This entry records a search among 11 crystals that contain aluminium for one with a mean nearest-neighbour distance of 2.476 Å, within 0.030 Å. Candidates are calculated one after another with PBEsol, using Quantum ESPRESSO.

For each candidate, the mean atomic mass is known in advance:

| candidate | structure | mean atomic mass (u) |
|---|---|---|
| Al3In5Sb6As2 | Pm | 96 |
| Al2Ga3BN6 | Cm | 30 |
| TiAl2Co3 | P-3m1 | 46 |
| TaAlCoRu | Pmmm | 92 |
| Al5As4N | R3m | 45 |
| Sc4AlN5 | I4/m | 28 |
| BaAlCuH6 | F-43m | 26 |
| Al2CO | P-6m2 | 20 |
| La6AlSn | P4/mmm | 122 |
| Al4GaAs3P2 | I-4m2 | 46 |
| Al2RuOs | P4/mmm | 86 |

Among crystals that contain aluminium, a higher mean atomic mass has mostly gone with a larger mean nearest-neighbour distance in earlier results. The search uses this to pick the next candidate.

The first calculation, for Al2RuOs, gives a mean nearest-neighbour distance of 2.585 Å. Since this lies above the target, the next candidate is TiAl2Co3, with a lower mean atomic mass of 46 u. It gives 2.469 Å. This is the crystal that matches 2.476 Å, so the search finishes here.